The density of states near the Fermi level of LuPtSn (P-62m) is to be brought to 0.43 states/eV per atom, within 0.01 states/eV per atom, by adjusting the share of Sn replaced by In. All runs use r2SCAN in VASP. Only the settings 0, 33.3, 66.7 and 100 % are accessible to the calculations.

The run at 33.3 % returns 0.39 states/eV per atom. This is too low. As a single run does not show which direction to take, a second run is made at 0 %. It gives 0.31 states/eV per atom. The change moved away from the target. The next run is therefore made on the opposite side, at 100 %, and yields 0.54 states/eV per atom. The straight line through the previous two results meets the target at about 52 %. Taking the nearest available setting, 66.7 %, the value obtained is 0.42 states/eV per atom. The target is thereby reached within the tolerance, which ends the search after a total of four runs.

The table below lists all runs described above, in the order in which they were carried out.

```
share replaced (%),DOS within 0.4 eV of the Fermi level (states/eV per atom)
33.3,0.39
0,0.31
100,0.54
66.7,0.42
```